**Setting the strain normal to the plane of NiPtGe2 (P2_1/m) by varying the biaxial strain in the (001) plane**

Calculations with PBE in VASP 6.6.1 are used to find the biaxial strain in the (001) plane at which the strain normal to the plane of NiPtGe2 (P2_1/m) equals 1.2 % within 0.1 %. Only the settings -1, -0.5, +0.5 and +1 % are available for calculation, and no values in between can be run.

First, −0.5 %: the run gives 0.6 %. It is known that a crystal that is stretched in a plane usually gets thinner across it. Because the current value is too low, the next run used −1 % and obtained 1.2 %. This is within the tolerance. The search is complete after two runs.